Among 10 crystals that contain molybdenum, I searched for the one whose density of states at the Fermi level is 0.925 states/eV per atom, with a tolerance of 0.030 states/eV per atom. I calculated the density of states at the Fermi level for each candidate in turn using PBE in Quantum ESPRESSO 7.5.

The following table shows the mean nearest-neighbour distance of the candidates, as known from earlier calculations.

```
candidate  structure  mean nearest-neighbour distance (Å)
FeMo       CsCl type                                 2.61
RbYMo2O6      P4/mmm                                 2.14
InMo       CsCl type                                 2.87
IrMoO6        P4/mmm                                 1.89
HfMoP2          Imm2                                 2.51
MoN          WC type                                 2.19
MoC          WC type                                 2.20
VMoSi2          Cmmm                                 2.48
MoSb       CsCl type                                 2.88
TaMoCN          P3m1                                 2.20
```

Among crystals that contain molybdenum, a larger mean nearest-neighbour distance mostly goes with a higher density of states at the Fermi level, according to earlier results. This helped me decide which candidate to try. I started with TaMoCN, which gave 0.249 states/eV per atom. To bring the result up, I went to MoSb, which has a larger mean nearest-neighbour distance (2.88 Å). Its result was 0.907 states/eV per atom. So this is the crystal I was searching for, and I stopped at this point.